## Search among crystals of space group Pmm2 for a crystal with a specified Young's modulus

From 12 crystals of space group Pmm2, a crystal with a Young's modulus of 67.78 GPa, within 9.00 GPa, was sought. Each candidate was calculated individually with PET-OMat-S in UPET 0.3.1.

Earlier calculations had given the volume per atom of every candidate. These values are collected in the following table.

```
candidate    volume per atom (Å³)
Cu4Ag3Pt                    14.55
Co2Ni3Pd2Pt                 12.68
BaSrAl2Pt2                  26.44
CuPdSnBi                    21.41
AlNi6Bi                     12.61
Mn2Fe3Pt3                   12.44
GaCu6Sb                     13.69
TiTaSi2                     15.42
GaNi6Bi                     12.67
Ti4Al2BiSb                  18.53
Cu3TeSe                     18.33
Ta3NbP4                     16.01
```

Earlier results for crystals of space group Pmm2 showed that those with a larger volume per atom mostly had a lower Young's modulus. This guided the choice of candidates.

For Co2Ni3Pd2Pt, the first crystal calculated, the result was 217.22 GPa. The result was too high, so a crystal with a larger volume per atom was chosen next: Ti4Al2BiSb, with a volume per atom of 18.53 Å³. It gave 98.90 GPa. Fitting a straight line to the last two points gave a volume per atom of roughly 20.07 Å³ for the target. The candidate nearest to this, CuPdSnBi (21.41 Å³), gave 61.52 GPa. This value agreed with the target of 67.78 GPa within the tolerance, and the crystal was taken as the one sought.